Which strain along [0001] under uniaxial stress gives Zr2AlC (P6_3/mmc) a transverse strain of 0.20 %, within 0.02 %? Runs with r2SCAN in VASP 6.6.1 settle it. Calculations can be done at -1, -0.5, +0.5 and +1 % and at no other setting.

First run: +1 %, result -0.18 %. The current value is too low. It is known that a crystal that is stretched in one direction usually shrinks across it. This points to -0.5 %, and the run there gives 0.10 %. A straight line through the two latest runs points to about -1.04 %. The run at -1 %, closest to it, gives 0.20 %. This is within the tolerance of the target, so the search ends.